**Finding the biaxial strain in the (010) plane at which NaLaZr2O6 (Pmma) reaches a target volume per atom**

Which biaxial strain in the (010) plane gives NaLaZr2O6 (Pmma) a volume per atom of 14.535 Å³, allowing 0.030 Å³? The answer comes from calculations with CHGNet 0.3.0, run in the chgnet package. Runs can only be done at 0, +1.2, +2.4 and +3.6 %. Nothing in between is available.

At 0 %, the first calculation yields 13.890 Å³. We know that stretching a crystal usually gives it more volume. With the value so far too low, the next setting to try is +2.4 %. It gives 14.307 Å³. Joining the last two results by a straight line gives about +3.7 % for the target. At +3.6 %, the nearest setting, the result is 14.536 Å³. This lies within the tolerance, and the search ends.